Screening crystals of space group R3m for a target minimum direct gap

Goal: among 15 crystals of space group R3m, find one with a minimum direct gap of 0.609 eV within 0.100 eV. The minimum direct gap is computed with PBE in Quantum ESPRESSO for one candidate after another. The mean atomic mass of each candidate is known in advance, as listed here.

| candidate | mean atomic mass (u) |
|---|---|
| Cd6HgTe7 | 126 |
| ZnGa2O4 | 38 |
| MgZn3HgSe5 | 82 |
| AlIn6P7 | 67 |
| Al6GaP7 | 32 |
| SnPbTeS | 121 |
| AlAgO2 | 42 |
| HfSiC2 | 58 |
| V2MnCoBi2 | 106 |
| KNbSe3 | 74 |
| GaAlN2 | 31 |
| AlB4N5 | 14 |
| SrZrHfSnO6 | 57 |
| MgHfZn3O6 | 45 |
| BaZrHfSnO6 | 62 |

Earlier results for crystals of space group R3m show that those with a higher mean atomic mass mostly have a smaller minimum direct gap. This relation guides the choice among the candidates. Starting with MgHfZn3O6, I obtain a minimum direct gap of 1.742 eV. Above the target, so next comes KNbSe3, whose mean atomic mass is higher at 74 u. It gives 0.649 eV. This is the crystal I was looking for, so the search ends here.